Goal: among 16 crystals that contain indium, find one whose minimum direct gap is 0.649 eV, allowing 0.100 eV either way. We run PBEsol in Quantum ESPRESSO 7.5 for one candidate at a time.

From previous calculations, we already know the formation energy of every candidate. They are listed below.

| candidate | structure | formation energy (eV/atom) |
|---|---|---|
| Sc5InN6 | P2/m | −1.71 |
| AlGaIn2O6 | R-3 | −2.01 |
| InGaZnO4 | Imma | −1.70 |
| NaInSi2O6 | C2/c | −2.47 |
| GaIn2P3 | I-4m2 | −0.25 |
| ScAl2InN4 | P2/m | −1.08 |
| La2AlInO6 | R-3 | −2.96 |
| Al3Ga2In2As7 | I-4m2 | −0.32 |
| YSc4InN6 | C2/m | −1.65 |
| GaIn4N5 | R-3m | 0.10 |
| InAlN2 | R-3m | −0.49 |
| AlIn3P4 | P-43m | −0.29 |
| AlInCdO4 | R3m | −1.94 |
| AlGa2In2As5 | Imm2 | −0.27 |
| GaIn2N3 | Immm | 0.09 |
| Al2In3P5 | I-4m2 | −0.34 |

In earlier results for crystals that contain indium, the crystals with a smaller minimum direct gap were mostly the ones with a higher formation energy, so we use the formation energy to guide the search.

We start with GaIn4N5, which gives 0.291 eV. That is too low, so we pick a crystal with a lower formation energy next: GaIn2P3, whose formation energy is −0.25 eV/atom. It gives 0.747 eV. The result falls inside the tolerance, so this crystal is the one we were after.